**Finding the biaxial strain in its plane at which GeSnSe2S2 (single layer) reaches a target ionisation energy**

To find the biaxial strain in its plane that gives GeSnSe2S2 (single layer) an ionisation energy of 5.712 eV (within 0.030 eV), I ran a series of PBEsol calculations in GPAW. Runs can be set up at -2.4, -1.2, 0, +1.2 and +2.4 %, but not at any setting other than these.

The first run, at 0 %, gives 5.788 eV.

This is too high. One run does not show which direction to move in, so the second run is at −1.2 %, giving 5.654 eV.

Between the neighbouring settings −1.2 % and 0 % the result passes through 5.712 eV, but neither run lands within tolerance, so no setting qualifies. The nearest is −1.2 %, giving 5.654 eV. A linear estimate between the two places the target near −0.7 %.